# Finding the biaxial strain in the (0001) plane that gives Y2Ge2Te5 (P-3m1) the minimum direct gap we want

Our goal here is a minimum direct gap of 1.060 eV for Y2Ge2Te5 (P-3m1), within 0.005 eV. We vary the biaxial strain in the (0001) plane and calculate each setting with r2SCAN+rVV10 in VASP. We don't relax the structures in these runs. That step uses rVV10, a different method, and happens first. We can only run calculations at -1.5, -0.75, 0, +0.75 and +1.5 %, so those are the settings we have to work with.

We start at 0 % and get 1.029 eV. That lands below the target. To see which way to go, we run a second time at -1.5 % and get 1.063 eV.

Close enough: the result sits within the tolerance, so the search ends here. We can interpolate between the runs to find where exactly 1.060 eV falls: at about -1.368 %.